Which strain along [010] under uniaxial stress gives Sb2SeSI2 (Pmn2_1) a volume per atom of 29.63 Å³, within 0.04 Å³? Runs with PBE+D3(BJ) in VASP are used to find it. Runs are available only at -2.4, -1.2, 0, +1.2 and +2.4 %.

The first setting is 0 %. It gives 29.80 Å³. The last result was too high. The next setting was chosen on the side indicated by a known effect. That effect is that stretching a crystal usually gives it more volume. With -1.2 %, the value is 29.61 Å³. This is within the tolerance of the target, so the search stops. Between the runs, interpolation gives about -1.07 % for exactly 29.63 Å³.